Matching a wanted density within a set of crystals of space group P3m1 that contain oxygen

Here we search 9 crystals of space group P3m1 that contain oxygen for a density of 4.4 g/cm³, allowing 0.2 g/cm³. The calculations use PET-OMAD-S in UPET 0.3.1 and treat one candidate at a time.

Below, the candidates are listed with their mean atomic mass, which we know beforehand.

| candidate | mean atomic mass (u) |
|---|---|
| AlWCO | 60 |
| Ba2SO | 81 |
| MgCd3O4 | 53 |
| BaSrCaMgSi2O8 | 34 |
| Mg4TiSiO8 | 22 |
| TaWCO | 98 |
| LaYO3 | 55 |
| Zn3CdO4 | 47 |
| NaLiSO | 19 |

Among crystals of space group P3m1 that contain oxygen, a higher mean atomic mass has mostly gone together with a higher density in earlier results. This helps us decide which candidate to try next.

The first candidate is Zn3CdO4, and its density comes out as 6.1 g/cm³.

Since the value is too high, the next candidate should have a lower mean atomic mass. We take BaSrCaMgSi2O8, with 34 u, which gives 4.4 g/cm³.

This crystal is the one we were looking for, so the search ends here.